**Search over biaxial strain in the (001) plane for a target density of Ba4MgZnAs4 (I222)**

Which biaxial strain in the (001) plane gives Ba4MgZnAs4 (I222) a density of 4.96 g/cm³, within 0.01 g/cm³? Runs with PBE in VASP settle it. Runs can be done only at -2.25, -1.5, -0.75 and 0 %.

A first calculation at 0 % yields 4.86 g/cm³. So far the result is too low, and stretching a crystal usually lowers its density. The search therefore moves to -0.75 % and obtains 4.91 g/cm³. From a straight line through the last two points, the target lies at about -1.50 %. At -1.5 %, the nearest available setting, the run gives 4.96 g/cm³. The result is close enough to 4.96 g/cm³, and the search ends here.